Calculations with PET-OMAD-S+D3(BJ) in UPET are used to find the pressure for which Y2GaInO6 (P-6m2) attains a volume per atom of 12.825 Å³, to within 0.030 Å³. The settings considered here are restricted to 0, 2, 4 and 8 GPa.

Starting at 8 GPa, the calculation gives 12.409 Å³. It is known that pressure lowers the volume per atom. With the current value too low, the calculation was therefore repeated at 2 GPa, which yielded 12.818 Å³. The target is thus reached within the tolerance, and the search was completed after two runs.